There are 9 silicon-doped crystals that contain nitrogen to choose from, and the goal is a change in volume per atom of 3.6 % within 0.2 %. Candidates are calculated in turn with PBEsol in VASP. Earlier calculations give the distance to the site's neighbours for every candidate, listed below.

\begin{tabular}{lrrr}
\hline
candidate & crystal structure & defect & mean distance to neighbours (Å) \\
\hline
YSc3AlN5 & Cm & Si-doped, cell of 30 atoms & 2.51 \\
Al2GaBP3N & Amm2 & Si-doped, cell of 32 atoms & 2.35 \\
B2PN & P3m1 & Si-doped, cell of 48 atoms & 1.91 \\
BN & Cmc2\_1 & Si-doped, +1\% biaxial strain in the (11-20) plane, cell of 32 atoms & 1.84 \\
YSc3InN5 & R3m & Si-doped, cell of 30 atoms & 2.52 \\
Sc3In2N5 & R-3m & Si-doped, cell of 30 atoms & 2.02 \\
AlIn2N3 & P3m1 & Si-doped, cell of 36 atoms & 1.84 \\
ScAl2GaN4 & Pm & Si-doped, cell of 32 atoms & 1.78 \\
AlGaPN & P3m1 & Si-doped, cell of 36 atoms & 2.30 \\
\hline
\end{tabular}

Earlier results for silicon-doped crystals that contain nitrogen show that those with a larger distance to the site's neighbours mostly have a larger change in volume per atom. That guides the choice of the next candidate.

The search begins with Si-doped YSc3InN5, which gives 4.4 %. The result is above the target, so I moved to a crystal with a smaller distance to the site's neighbours, namely Si-doped Al2GaBP3N at 2.35 Å. It gives 3.9 %. Linearly, the last two results point to a distance to the site's neighbours near 2.25 Å. The next candidate is Si-doped AlGaPN, whose distance to the site's neighbours of 2.30 Å is nearest, and it gives 0.0 %. After three runs, the search ends without a match. Going by the results so far and the rule that guided the search, the crystal we want should have a distance to the site's neighbours between 2.30 Å and 2.35 Å, but none of the untried candidates falls in that window. The closest result was that of Si-doped Al2GaBP3N, at 3.9 %.